The question is simple to state: what strain along [100] under uniaxial stress gives Si5Ge3 (Cm) a mean nearest-neighbour distance of 2.3778 Å, to within 0.0005 Å? Calculations with PBEsol in GPAW provide the answer. The settings at which I am able to carry out runs are 0, +1, +2 and +3 %.

My first run is at 0 %. The result is 2.3712 Å.

My result is too low at this point. Since stretching a crystal usually moves its atoms apart, the next setting should be +2 %. It gives 2.3776 Å. The result is close enough to the target, so I end the search after two runs.